The share of N replaced by As is to be found at which GaAlN2 (P3m1) has a volume per atom of 15.345 Å³, within 0.600 Å³. Calculations are done with PET-OMAD-S in UPET. The available settings are limited to 0, 33.3, 50, 83.3 and 100 %.

A first run at 83.3 % gives 20.104 Å³.

This lies above the target. For a second point, the run at 100 % gives 22.829 Å³.

The last two runs, joined by a straight line, point to about 54 %. At 50 %, the nearest available, 15.693 Å³ is obtained.

This is within the tolerance of the target, and the search ends.